Among 10 crystals that contain indium, a crystal with an elastic constant C13 of 29.99 GPa ± 3.00 GPa is sought. Candidates are calculated one after another using the chgnet package at the CHGNet 0.3.0 level. The table below lists the mean nearest-neighbour distance of the candidates, as determined in earlier calculations.

| candidate | mean nearest-neighbour distance (Å) |
|---|---|
| Mn2InBiO6 (R3) | 2.05 |
| LiInTe2 (I-42d) | 2.78 |
| MnIn2F4 (I4/mmm) | 2.21 |
| MnIn2FeO6 (P-6m2) | 2.03 |
| InNi2AsO6 (R3) | 1.94 |
| In2O3 (R-3c) | 2.15 |
| VInO3 (R3c) | 2.06 |
| SrIn2As2 (P6_3/mmc) | 2.86 |
| InP (wurtzite) | 2.58 |
| BaIn2As2 (P6_3/mmc) | 2.90 |

The choice of candidates is guided by earlier results for crystals that contain indium, in which a larger mean nearest-neighbour distance mostly goes with a lower elastic constant C13.

1. The search begins with MnIn2F4, giving 39.73 GPa.
2. As the last result is too high, InP, with a larger mean nearest-neighbour distance (2.58 Å), was calculated next and gave 30.34 GPa.

This crystal reproduces 29.99 GPa within the tolerance and is therefore the one that was looked for.